The aim was to find the pressure at which the minimum direct gap of SrSnO3 (Imma) reached 3.79 eV, within 0.03 eV. This was determined by calculations with TASK in VASP. The calculations used structures that had previously been relaxed with HSE06. Only the settings 0, 2.5, 5, 7.5 and 10 GPa were accessible to the calculations.

The initial setting was 5 GPa, for which 3.72 eV was obtained. The value was below the target. To establish the direction of change, a second run was made at 0 GPa, and it gave 3.38 eV. The direction of the last step was wrong. A run on the other side, at 7.5 GPa, gave 3.87 eV. Although the settings 5 GPa and 7.5 GPa were neighbours whose results enclosed the target of 3.79 eV, neither result fell within the tolerance. The nearest value, 3.72 eV, came from 5 GPa. A linear estimate between the two put the target at about 6.2 GPa.

Every run mentioned above appears in the following table, arranged in the order of execution.

| pressure (GPa) | minimum direct gap (eV) |
|---|---|
| 5 | 3.72 |
| 0 | 3.38 |
| 7.5 | 3.87 |